Which of 12 crystals that contain scandium has a maximum zone-centre phonon frequency without LO shift of 607.62 cm⁻¹, within 20.00 cm⁻¹? We calculated the maximum zone-centre phonon frequency without LO shift with PBEsol in GPAW, one candidate at a time.

As a starting point, the table below lists the volume per atom of each candidate as obtained in earlier calculations.

| candidate | structure | volume per atom (Å³) |
|---|---|---|
| ScPbSe2I | I-4m2 | 33.685 |
| ScInN2 | P4/mmm | 11.880 |
| Sc3GeSn | Pm-3m | 24.334 |
| Cs2ScCuCl6 | P-3m1 | 26.827 |
| Sc4AlN5 | I4/m | 10.643 |
| Sc2O3 | R3m | 12.069 |
| Sc3InN | Pm-3m | 17.189 |
| ScAuSe2 | P3m1 | 24.571 |
| ScPdSb | half-Heusler | 20.717 |
| YScAlN3 | P3m1 | 11.221 |
| Sc2Se3 | P-3m1 | 24.078 |
| LaScO3 | P-6m2 | 18.298 |

For crystals that contain scandium, earlier results indicate that the maximum zone-centre phonon frequency without LO shift is mostly lower where the volume per atom is larger. The search made use of this relation.

1. For YScAlN3, the first candidate, the calculation yields 659.92 cm⁻¹.
2. Since the result is too high, Sc2O3, whose volume per atom is larger at 12.069 Å³, was calculated next, giving 620.43 cm⁻¹.

As this value matches the target within the tolerance, the search ends with this crystal, after two runs in total.